We looked for a crystal with a maximum zone-centre phonon frequency without LO shift of 805 cm⁻¹, within 8 cm⁻¹, among 10 crystals of space group P3m1 that contain nitrogen. Each candidate was calculated in turn with PET-OMAD-S in UPET 0.3.1. Before the search, the mean atomic mass of every candidate was available. These values are listed in the table that follows.

```
candidate   mean atomic mass (u)
Al2InN3                    35.13
AlGa3In2N6                 45.82
HfMoN                      96.15
YSc2In3N6                  50.61
Al5GaAs2N4                 34.21
YAl3Ga2N6                  32.78
AlGaSbN                    58.12
Ga3InSb2N6                 54.30
Ru2Mo2CN3                  56.01
Ga2InBi3N6                 80.44
```

Among crystals of space group P3m1 that contain nitrogen, a higher mean atomic mass had mostly gone with a lower maximum zone-centre phonon frequency without LO shift in earlier results. The choice of candidates followed this trend.

A first calculation, for Ru2Mo2CN3, gave a maximum zone-centre phonon frequency without LO shift of 606 cm⁻¹.

Since the result was too low, the search moved to YAl3Ga2N6, a crystal with a lower mean atomic mass of 32.78 u. Its value was 808 cm⁻¹.

With this, the crystal in question had been found, and the search concluded.